The question here is which of 8 crystals that contain thallium has an effective electron mass of 0.16 mₑ, within 0.01 mₑ. The effective electron mass is calculated with PBEsol in FLEUR, one candidate at a time. The crystal structures were relaxed beforehand with a different method, PBE.

Earlier calculations give the band gap for every candidate, as follows:

| candidate | band gap (eV) |
|---|---|
| Cs3Tl2Cl5 (P4/mmm) | 3.434 |
| TlPbI3 (cubic perovskite) | 1.354 |
| MgTlH3 (cubic perovskite) | 0.718 |
| YTlO3 (R32) | 0.989 |
| Tl2SnPbI6 (P4/m) | 1.034 |
| Tl3I2Br (P-6m2) | 1.896 |
| Tl3BrCl2 (P-6m2) | 2.076 |
| LuTlO2 (R-3m) | 1.045 |

Among crystals that contain thallium, a larger band gap has mostly gone with a larger effective electron mass in earlier results. That helped decide which candidate to try.

1. The first candidate was Tl3BrCl2, with an effective electron mass of 0.29 mₑ.
2. Too high, so the search moved to a smaller band gap. The next candidate, TlPbI3 with 1.354 eV, gave 0.17 mₑ.

With 0.17 mₑ, TlPbI3 meets the target of 0.16 mₑ. In all, this took two runs.